Finding the biaxial strain in the (0001) plane that gives Si5Ge3 (P3m1) a chosen volume per atom

The aim here is to find the biaxial strain in the (0001) plane at which the volume per atom of Si5Ge3 (P3m1) reaches 20.569 Å³, to within 0.030 Å³. This was done with calculations using PBEsol in GPAW 26.7.0. In practice, runs were possible at the following settings and no others: -1.5, -1, -0.5 and 0 %.

At −0.5 %, the first calculation gives 20.906 Å³.

It is known that stretching a crystal usually gives it more volume. As the result up to this point was too high, this pointed towards −1.5 %, which gave 20.562 Å³. This is close enough to 20.569 Å³ to meet the tolerance, and so the search ended.